To find which of 13 crystals of space group P3m1 reaches a minimum optical phonon frequency of 121.8 cm⁻¹ (within 5.0 cm⁻¹), I ran PBEsol in VASP on one candidate after another. For each candidate, the bulk modulus is known from earlier calculations and is shown below.

```
candidate,bulk modulus (GPa)
Zn2BeSe2S,72.40
Be2Cd2TeSe3,56.76
Al3P2N,102.38
Al4BiAs3,62.02
LuZnAgP2,98.28
Zn3CdTe3Se,49.41
Cd4Hg2Te3Se3,45.77
AlIn3P4,70.92
BaAlSiH,53.49
B3P2N,198.02
Cd4SeS3,59.02
Al4Sb3As,56.79
SrGaGeH,52.28
```

I chose the next candidate using a trend from earlier results: for crystals of space group P3m1, a higher bulk modulus mostly means a higher minimum optical phonon frequency.

I started with BaAlSiH, which gives 146.8 cm⁻¹. This is too high, so a crystal with a lower bulk modulus is next: Cd4Hg2Te3Se3, with 45.77 GPa. It gives 18.0 cm⁻¹. The value is too low, so SrGaGeH is tried next for its higher bulk modulus of 52.28 GPa. It gives 118.9 cm⁻¹. That matches 121.8 cm⁻¹, so this is the crystal I was after, found in three runs.